## Electron affinity of Li2Ga2Se3S (Cm) as a function of thickness of a film with (010) faces

At which thickness of a film with (010) faces does the electron affinity of Li2Ga2Se3S (Cm) reach 3.57 eV, within 0.04 eV? Calculations with PBEsol in GPAW answer this. The available settings are 3.9, 5.9, 7.9 and 9.8 Å, and no others.

The calculation at 9.8 Å comes first. It gives 4.42 eV.

The first run sat at an end of the range. Its value was too high. So only the settings on one side are left. We try 7.9 Å next and get 4.28 eV.

Right direction, not far enough. We continue to 5.9 Å and get 4.27 eV.

The last step helped, but more is needed. So the next run is at 3.9 Å. It gives 3.57 eV.

This is within the tolerance of the target value. We stop here after four runs.